A series of PBE calculations with GPAW was used to identify the biaxial strain in the (11-20) plane at which the volume per atom of BaCu (P6_3/mmc) comes to 38.11 Å³, within 0.10 Å³. Calculations are available only at the following settings: 0, +1.2, +2.4 and +3.6 %.

The search started at 0 % with a result of 36.41 Å³. Because stretching a crystal usually gives it more volume, a value that is too low indicates on which side the target lies. The next run was therefore made at +2.4 % and yielded 37.78 Å³. The last step went in the right direction but not far enough, so the next run was made further on, at +3.6 %. It gives 38.47 Å³. Neither +2.4 % nor +3.6 %, although adjacent and bracketing the target of 38.11 Å³, yields a result within the tolerance. The closest is obtained with +2.4 %, at 37.78 Å³. A linear estimate between the two results gives about +3.0 % for the point at which the target would be met.